We want the biaxial strain in the (100) plane at which the density of KNaTa2O6 (Amm2) comes to 7.077 g/cm³, give or take 0.020 g/cm³. Calculations with PBEsol in VASP should tell us. We can run the calculations at -1.5, 0, +1.5 and +3 % and at no other settings.

At 0 %, the first result is 6.903 g/cm³. So far the result is too low. We know that stretching a crystal usually lowers its density, so that points to -1.5 % as the next setting. It gives 7.079 g/cm³. That result is within the tolerance, which wraps up the search after two runs.